I looked for the strain along [111] under uniaxial stress at which the mean nearest-neighbour distance of InAs (zinc blende) reaches 2.6361 Å, within 0.0007 Å, by calculating it with PBEsol in the unnamed code. Only -1, 0, +1 and +2 % can be used as settings.

The first run, at +2 %, gives 2.6407 Å. At this point the result was too high. It is known that stretching a crystal usually moves its atoms apart, so the next run used 0 % and gave 2.6360 Å. This is within the tolerance of the target, so I stopped the search here.